At which share of Mg replaced by Ag does the mean nearest-neighbour distance of LaMg3 (Fm-3m) reach 3.129 Å, within 0.002 Å? r2SCAN calculations in VASP are used to find out. Only 0, 33.3, 66.7 and 100 % can be used as settings for the runs.

A first calculation at 100 % returns 3.091 Å. At the end of the range, the first run fell short of the target. That leaves the settings on one side only. With 66.7 %, the result is 3.128 Å. The tolerance is met, and the search concludes.